Which of the 9 crystals that contain lithium has an effective hole mass of 1.906 mₑ, give or take 0.070 mₑ? I checked one candidate at a time with mBJ calculations in VASP 6.6.1. Before these calculations, I relaxed the structures with r2SCAN.

Earlier calculations already give the minimum direct gap of every candidate, listed below.

\begin{tabular}{lrr}
\hline
candidate & structure & minimum direct gap (eV) \\
\hline
LiLaTi2O6 & I-42m & 3.017 \\
LiAuTe4 & P2/c & 0.864 \\
LiTaO3 & R-3c & 4.777 \\
Li8GeSnO8 & Amm2 & 5.190 \\
Li2BiSbO4 & Pmma & 1.206 \\
Li2AlInTe4 & I-4 & 2.540 \\
LiAg7O4 & R-3m & 0.887 \\
NaLiY2S4 & Cm & 2.657 \\
LiAl3As2Se2 & P-4m2 & 2.664 \\
\hline
\end{tabular}

The guide here was a trend from earlier results for crystals that contain lithium, in which a larger minimum direct gap mostly comes with a larger effective hole mass. The first candidate was LiAl3As2Se2, and its effective hole mass came out as 0.578 mₑ. The value was below the target. Going to a larger minimum direct gap meant Li8GeSnO8, at 5.190 eV, which gave 1.918 mₑ. Since this is within the tolerance, this crystal is the answer, found after two runs.